## Screening films with (11-20) faces that contain copper by maximum atomic spin moment

We searched 9 films with (11-20) faces that contain copper for a maximum atomic spin moment of 0.48 μB (tolerance 0.08 μB), calculating one candidate after another with PBE in VASP 6.6.1. Earlier calculations give the mean nearest-neighbour distance of each candidate:

| candidate | crystal structure | film | mean nearest-neighbour distance (Å) |
|---|---|---|---|
| EuCuO2(11-20) | R-3m | 3.7 Å | 1.895 |
| Ni2Cu(11-20) | CdI2 type | 5.0 Å | 2.426 |
| CoCu(11-20) | WC type | 3.7 Å | 2.348 |
| FeCuSe2(11-20) | P3m1 | 5.9 Å | 2.333 |
| AlCoCu(11-20) | P3m1 | 5.3 Å | 2.405 |
| NiCu(11-20) | R-3m | 5.0 Å | 2.429 |
| CuRh(11-20) | WC type | 8.0 Å | 2.530 |
| CoNiCu(11-20) | P3m1 | 6.3 Å | 2.402 |
| PrCuO2(11-20) | R-3m | 3.7 Å | 1.905 |

Going by earlier results for films with (11-20) faces that contain copper, candidates with a larger mean nearest-neighbour distance should mostly have a smaller maximum atomic spin moment, so the choice is made on that basis. First up is AlCoCu(11-20): its maximum atomic spin moment comes out at 1.48 μB. That is too high, so next is a crystal with a larger mean nearest-neighbour distance: CuRh(11-20), at 2.530 Å. It gives 0.00 μB. A straight line through the last two results puts the target at a mean nearest-neighbour distance of about 2.489 Å. Of those left, NiCu(11-20) comes nearest (2.429 Å), and it gives 0.49 μB. At 0.49 μB, NiCu(11-20) meets the target, and the search needed three runs.